What strain along [001] under uniaxial stress gives Bi2SeO2 (I4/mmm) the wanted band gap

Target for Bi2SeO2 (I4/mmm): a band gap of 0.21 eV, within 0.01 eV. I vary the strain along [001] under uniaxial stress and calculate each setting with PBEsol in VASP 6.6.1. The settings available to me are -4.5, -3, -1.5 and 0 %, and no others.

At -1.5 % the first run gives 0.39 eV.

Too high. With a single run I cannot tell the direction, so I make a second run at -4.5 %, which gives 0.21 eV. Close enough to 0.21 eV. I stop the search after two runs.